At which pressure does the mean nearest-neighbour distance of Co3NiSi8 (Pm-3m) come to 2.287 Å, to within 0.003 Å? We answer this question with PBE calculations in VASP 6.6.1. Calculations are available only at the following settings: 0, 4, 8, 12 and 16 GPa.

Starting at 0 GPa, we obtain 2.321 Å. We know from physics that pressure usually brings the atoms closer together. With the present value too high, the appropriate next setting is 8 GPa, and the calculation there gives 2.289 Å. This value is close enough to 2.287 Å, and the search is complete after two runs.